# Determination of the biaxial strain in the (001) plane at which NbP (I4_1md) reaches a target density

This search determines the biaxial strain in the (001) plane that brings the density of NbP (I4_1md) to 6.61 g/cm³, within 0.01 g/cm³. Calculations use PET-OMAD-S and are performed in UPET 0.3.1. Runs are available only at the following settings: -0.8, 0, +0.8 and +1.6 %.

Run 1, at +0.8 %: 6.55 g/cm³. Because stretching a crystal usually lowers its density, and the value obtained so far is too low, the search moves to 0 %. This run gives 6.61 g/cm³. The tolerance is met. No further runs are made.